### Searching single layers for a set electron affinity

The task was to find, among 8 single layers, one whose electron affinity was 4.168 eV within 0.040 eV. Candidates were calculated one at a time with r2SCAN+rVV10 in VASP 6.6.1. Before these calculations, the crystal structures were relaxed with r2SCAN. The band gap of each candidate was known from earlier calculations:

```
candidate,band gap (eV)
CdMoSO6,3.31
CdMoTeO6,3.58
Hf2TiSe6,0.38
Zr3HfTe2Se4S2,0.38
CdMoSeO6,3.75
ScCl3,4.38
HfSe2,1.03
TiSnS4,0.38
```

Among single layers, earlier results had shown that the electron affinity was mostly smaller where the band gap was larger. We used this to pick candidates.

1. The first candidate was HfSe2, with an electron affinity of 4.922 eV.
2. The result was above the target, so CdMoSO6 came next, at a larger band gap of 3.31 eV. It gave 5.828 eV.
3. Against the rule, the result for CdMoSO6 was further from the target. Factors other than the band gap played a part, and the search went on. To bring the value down, we picked ScCl3, with a larger band gap of 4.38 eV, and obtained 4.178 eV.

This crystal was the one sought, which ended the search.